Task: which of 8 films with (111) faces has a surface energy of 1.030 J/m², within 0.070 J/m²? We calculate the surface energy with PBEsol in VASP, one candidate at a time.

The table below shows the mean nearest-neighbour distance for each candidate. These values come from earlier calculations.

```
candidate   crystal structure    film  mean nearest-neighbour distance (Å)
PtSn2(111)           fluorite   3.7 Å                                 2.76
Al3Rh(111)         Cu3Au type   4.4 Å                                 2.68
FePt3(111)         Cu3Au type   4.5 Å                                 2.61
Cu(111)                   fcc   6.2 Å                                 2.50
Ta(111)                   bcc   4.7 Å                                 2.59
Mg3Cd(111)         Cu3Au type  12.7 Å                                 3.10
AgW3(111)          Cu3Au type   4.6 Å                                 2.61
Mg3Sc(111)         Cu3Au type  10.3 Å                                 3.07
```

Which candidate comes next? For films with (111) faces, earlier results help. A larger mean nearest-neighbour distance there mostly means a lower surface energy.

The search begins with PtSn2(111), which gives 0.742 J/m².

The result is too low. Next comes a crystal with a smaller mean nearest-neighbour distance. We take Al3Rh(111) (2.68 Å) and get 1.029 J/m².

The search ends here, after two runs. This is the crystal we looked for.